# A search among crystals that contain sodium for a chosen electronic permittivity

Among 11 crystals that contain sodium, I looked for one with an electronic permittivity of 2.712, within 0.100, calculating the electronic permittivity with PBEsol in the unnamed plane-wave code for one candidate at a time. The table below lists the band gap of each candidate, as known from earlier calculations.

\begin{tabular}{lr}
\hline
candidate & band gap (eV) \\
\hline
BaNa2SiS4 (I-42m) & 2.837 \\
NaZr2BiO6 (R3) & 3.200 \\
NaF (rock salt) & 6.199 \\
NaC (Immm) & 3.361 \\
Na2LiTaSe3S (Cm) & 2.707 \\
Na2BeSnS4 (I-4) & 2.293 \\
PaNa3F8 (I4/mmm) & 4.452 \\
Na4AgBr2Cl3 (Immm) & 2.625 \\
NaLi3PbO4 (P-1) & 1.495 \\
Na3LiAgBr2Cl3 (Imm2) & 2.668 \\
Na4Li2CdBr8 (I4/mmm) & 3.318 \\
\hline
\end{tabular}

In earlier results for crystals that contain sodium, the band gaps and electronic permittivities mostly move in opposite directions, a larger band gap going with a lower electronic permittivity. I used this when choosing among the candidates.

For Na4Li2CdBr8, the first candidate, the result was 3.232. This value is too high. A larger band gap was called for, so I chose PaNa3F8, at 4.452 eV, which gave 2.270. That is too low, so I took a crystal with a smaller band gap next: NaC, with a band gap of 3.361 eV. It gave 2.670. The search can stop here, as this crystal matches the target value, 2.712.